Among 15 crystals that contain caesium, one is sought whose minimum direct gap equals 5.8 eV within 0.1 eV. The candidates are calculated one after the other with HSE06@PBE in GPAW. The crystal structures had been relaxed with r2SCAN before these calculations. For each candidate, the already known mean atomic mass is listed below.

```
candidate                   mean atomic mass (u)
Cs2TaAgS4 (Fddd)                            85.4
CsCdBr3 (P6_3/mmc)                          97.0
CsBaBr3 (Pnma)                             102.0
Cs3AuTe (P6_3/mmc)                         144.7
Cs2CdCl4 (I4/mmm)                           74.3
Cs4ZnAsP (R3m)                             100.4
CsCaBr3 (cubic perovskite)                  82.5
Cs2PbF6 (Fm-3m)                             65.2
Cs3HF2 (Immm)                               73.0
CsAsBr4 (Cmmm)                              87.9
Cs2BaSnBr2Cl4 (I4/mmm)                      82.3
Cs2O (R-3m)                                 93.9
CsNaSe (half-Heusler)                       78.3
Cs2ZrI6 (Fm-3m)                            124.3
Cs2Pb2Br3Cl3 (Pmm2)                        102.6
```

Among crystals that contain caesium, the minimum direct gap has in earlier results mostly fallen as the mean atomic mass rises, and the search is guided accordingly.

Starting with Cs3AuTe, the calculated minimum direct gap is 2.7 eV. The value is too low. Taking CsCdBr3 next, whose mean atomic mass is 97.0 u and thus lower, gives 4.0 eV. Since the value is too low, a candidate with a lower mean atomic mass is chosen, namely Cs3HF2 (73.0 u). The calculation gives 4.5 eV. As the value falls short of the target, the next candidate should have a lower mean atomic mass. This is Cs2PbF6, at 65.2 u, which gives 5.8 eV. The calculation for Cs2PbF6 gives 5.8 eV, which lies within the tolerance. The search therefore ends after four runs.